The question is which of 15 crystals of space group R3m that contain nitrogen comes within 0.20 g/cm³ of a density of 8.07 g/cm³. Calculations with PET-OMAD-S in UPET check one candidate at a time.

For every candidate, the mean atomic mass is known in advance:

```
candidate   mean atomic mass (u)
CdSiN2                     42.13
B3Sb2N5                    34.60
GaInAsN                    68.37
HfSi2N4                    41.53
HfTiN2                     63.59
ZrHf2Nb2N5                 70.41
ZrHfTi2N4                  52.68
Ga4In3N7                   51.53
Ti5V2C2N5                  31.09
YAlB2N4                    24.19
In2B3As4N                  57.58
CuCSN                      30.41
B2AsN                      27.64
ZrSi2N4                    29.06
YSc2AlN4                   32.73
```

Earlier results for crystals of space group R3m that contain nitrogen show a trend: the mean atomic masses and densities mostly rise together. This trend steers the choice of the next candidate.

The first candidate is In2B3As4N, with a density of 5.97 g/cm³. The value is too low. Next comes ZrHf2Nb2N5, with a higher mean atomic mass of 70.41 u, and it gives 10.55 g/cm³. The linear estimate from the last two results is a mean atomic mass of about 63.46 u. The nearest remaining candidate is HfTiN2, at 63.59 u, which gives 8.07 g/cm³. The result matches the target of 8.07 g/cm³ within the tolerance. This is the crystal the search looks for.